Screening crystals that contain tantalum for a desired maximum zone-centre phonon frequency without LO shift

The aim is to find, among 12 crystals that contain tantalum, one with a maximum zone-centre phonon frequency without LO shift of 680.5 cm⁻¹ within 20.0 cm⁻¹. Candidates are calculated one at a time with HSE06 in the unnamed plane-wave code.

From earlier calculations, the candidates have the following values of mean nearest-neighbour distance.

<table>
<tr><th>candidate</th><th>structure</th><th>mean nearest-neighbour distance (Å)</th></tr>
<tr><td>Ta6CN2</td><td>P-31m</td><td>2.1556</td></tr>
<tr><td>TaAl3</td><td>I4/mmm</td><td>2.7119</td></tr>
<tr><td>Ta2Ru</td><td>I4/mmm</td><td>2.7529</td></tr>
<tr><td>ZrTaN2</td><td>Pmma</td><td>2.2327</td></tr>
<tr><td>TaW5Mo2</td><td>I4/mmm</td><td>2.7443</td></tr>
<tr><td>Sc2TaN3O</td><td>Immm</td><td>1.9372</td></tr>
<tr><td>Sc2TaNbO8</td><td>P2</td><td>1.9431</td></tr>
<tr><td>TaMoSi</td><td>P-62m</td><td>2.5495</td></tr>
<tr><td>Ta3Pt</td><td>Pm-3n</td><td>2.6572</td></tr>
<tr><td>Y2TaAs3O</td><td>Immm</td><td>2.4637</td></tr>
<tr><td>YTaN2</td><td>P6_3/mmc</td><td>2.2611</td></tr>
<tr><td>Ta2Al3Ni</td><td>P6_3/mmc</td><td>2.5744</td></tr>
</table>

Previous calculations on crystals that contain tantalum show a tendency for the maximum zone-centre phonon frequency without LO shift to be lower when the mean nearest-neighbour distance is larger, and this informs the selection.

Starting with Sc2TaNbO8, the result is 839.4 cm⁻¹. This is too high, so a crystal with a larger mean nearest-neighbour distance is taken next: Ta6CN2, whose mean nearest-neighbour distance is 2.1556 Å. It gives 715.3 cm⁻¹. A linear estimate places the target at a mean nearest-neighbour distance of about 2.2152 Å. Among the remaining candidates, ZrTaN2 is nearest with 2.2327 Å, and its result is 674.7 cm⁻¹. With the target at 680.5 cm⁻¹, this result is close enough, and the search concludes with this crystal.